**Search among crystals of space group P3m1 that contain selenium for a target maximum zone-centre phonon frequency without LO shift**

This report covers a search among 8 crystals of space group P3m1 that contain selenium for a maximum zone-centre phonon frequency without LO shift of 166.47 cm⁻¹ within 8.00 cm⁻¹. Each candidate is calculated separately with PET-OMat-S in UPET. Table of mean nearest-neighbour distances for all candidates, taken from earlier calculations:

| candidate | mean nearest-neighbour distance (Å) |
|---|---|
| Zn2Be2SeS3 | 2.2098 |
| CdHgSnSe3 | 2.7396 |
| ZnHgPbSe3 | 2.6602 |
| Cd4Hg2Se3S3 | 2.6112 |
| MnZnTeSe | 2.7591 |
| Zn2HgSeS2 | 2.4306 |
| Zn3Hg5SeS7 | 2.4836 |
| Mg4Hg2SeS5 | 2.5068 |

Among crystals of space group P3m1 that contain selenium, a larger mean nearest-neighbour distance has mostly gone with a lower maximum zone-centre phonon frequency without LO shift in earlier results, and the search uses this to choose the next candidate.

The first candidate is Mg4Hg2SeS5. Its maximum zone-centre phonon frequency without LO shift comes out as 368.33 cm⁻¹.

Above target. The next candidate, MnZnTeSe, has a larger mean nearest-neighbour distance of 2.7591 Å and returns 168.34 cm⁻¹.

This is the crystal that was looked for, and the search ends.